This search goes through 16 crystals of space group Cm looking for a longitudinal speed of sound of 9.6 km/s, within 0.2 km/s. We run PET-OMAD-S in UPET on one candidate at a time.

From previous calculations we know the mean nearest-neighbour distance for every candidate. Here they are:

| candidate | mean nearest-neighbour distance (Å) |
|---|---|
| Sc4AlInSb6 | 2.7645 |
| HfVSiGe | 2.5236 |
| KNa3Ag8S6 | 2.5908 |
| ZnCdHgTe3 | 2.6941 |
| Mg6Sb3As | 2.7798 |
| ZnCd3TeSe2S | 2.4926 |
| Mg6BiAs3 | 2.6728 |
| Ge11Sn3 | 2.4948 |
| InTlN2 | 2.1785 |
| TaNbMo4P6 | 2.4498 |
| Si6SnC3 | 1.9272 |
| HfTiCN | 2.1670 |
| Nb2As3P | 2.5737 |
| YSc3AlN5 | 2.1630 |
| ZrHfV4 | 2.6471 |
| AlInB3N5 | 1.6632 |

Earlier results for crystals of space group Cm show that those with a larger mean nearest-neighbour distance mostly have a lower longitudinal speed of sound. We use this to guide the choice.

First up is Nb2As3P, with a longitudinal speed of sound of 5.7 km/s. The result is below the target, so the next pick has a smaller mean nearest-neighbour distance. That is Si6SnC3, with 1.9272 Å, and it gives 7.3 km/s. To bring the value up to the target, we chose a crystal with a smaller mean nearest-neighbour distance, namely AlInB3N5 at 1.6632 Å. The result is 9.6 km/s. This is the one we were looking for, found after three runs.